The question is which of 9 crystals that contain titanium has an effective hole mass of 0.9 mₑ, within 0.1 mₑ. We calculate the effective hole mass one candidate at a time, with HSE06 in VASP. The structures used here were not relaxed with the same method. They had been relaxed earlier with PBEsol. For each candidate the minimum direct gap is known from earlier calculations, and the values are as follows.

| candidate | minimum direct gap (eV) |
|---|---|
| CaTiO3 (Amm2) | 4.5 |
| MgTiN2 (I-42d) | 3.9 |
| CaTiN2 (I-42d) | 3.9 |
| Sr3ZrTi2O9 (P-3m1) | 4.0 |
| Ba3ZrTi2O9 (P-3m1) | 3.8 |
| TiCdN2 (I-42d) | 3.7 |
| PbTiO3 (Amm2) | 3.5 |
| Ca3ZrTi2O9 (P-3m1) | 4.0 |
| TiZnN2 (I-42d) | 3.7 |

Earlier results for crystals that contain titanium show that those with a larger minimum direct gap mostly have a larger effective hole mass, and this guides the choice.

The first candidate is Ba3ZrTi2O9, and its effective hole mass comes out as 1.2 mₑ.

The result exceeds the target. Next comes PbTiO3, with a smaller minimum direct gap of 3.5 eV, and it gives 0.5 mₑ.

Too low. The next candidate, TiCdN2, has a larger minimum direct gap of 3.7 eV and gives 0.9 mₑ.

This crystal satisfies the requirement, and we can stop after three runs.